Which strain along [1-100] under uniaxial stress gives Zn3In2S6 (P3m1) a volume per atom of 21.59 Å³, to within 0.01 Å³? Calculations with PET-OMat-S+D3(BJ) in UPET are used to find out. Consider only 0, +0.75, +1.5 and +2.25 %, since runs at any other setting are not possible here.

At 0 %, the calculation yields 21.42 Å³.

With the value too low, the next setting is chosen on the side indicated by the fact that stretching a crystal usually gives it more volume. This is +0.75 %, and the result is 21.48 Å³.

From the last two runs, a linear estimate gives +2.13 %. The run at the nearest setting, +2.25 %, yields 21.59 Å³.

This meets the target of 21.59 Å³ within the tolerance. The search ends after three runs.